To locate the strain along [11-20] under uniaxial stress giving a volume per atom of 25.26 Å³ (within 0.03 Å³) for Sn2TeS3 (R-3m), a series of PET-OMAD-S calculations was run in UPET 0.3.1. The grid of settings comprised -2, -1, 0, +1 and +2 % only.

At 0 %, the initial calculation yielded 25.12 Å³.
The result was too low. It is known that stretching a crystal usually gives it more volume. The search therefore moved to +2 %, and this run gave 25.38 Å³.
The straight line through the previous two runs crossed the target at about +1.1 %. At +1 %, the setting nearest to this, the value was 25.26 Å³.
This was within the tolerance, and the search ended.